One candidate at a time, the band gap is calculated with PBEsol in VASP until one of 10 films with (001) faces that contain oxygen gives 2.8 eV within 0.2 eV.

Candidates and their mean nearest-neighbour distance from prior calculations:

```
candidate      crystal structure                     film  mean nearest-neighbour distance (Å)
TiO2(001)                 P2_1/c                    9.9 Å                               1.8376
La2SO6(001)                 C2/c                    7.9 Å                               1.8303
SrCaCuO4(001)                  –  12 Å, Ca at the surface                               2.0568
BaO(001)               rock salt                   11.2 Å                               2.5826
Mg2Mn3O5(001)                  –  11 Å, Mg at the surface                               2.1279
MnO2(001)                   Pnma                    9.3 Å                               1.8465
Ir2SnO6(001)                   –  10 Å, Sn at the surface                               1.9643
NaClO4(001)                 Cmcm                   10.7 Å                               1.6084
LiFeO2(001)             I4_1/amd                    4.1 Å                               1.9958
BaSrVO4(001)                   –  13 Å, Ba at the surface                               2.1115
```

The choice of candidate relies on earlier results for films with (001) faces that contain oxygen, in which a larger mean nearest-neighbour distance mostly came with a smaller band gap.

First run on BaSrVO4(001): 0.0 eV. Being below the target, this result points to a crystal with a smaller mean nearest-neighbour distance. TiO2(001), whose mean nearest-neighbour distance is 1.8376 Å, gives 2.7 eV. The target was 2.8 eV, and this crystal meets it. Search stopped after two runs.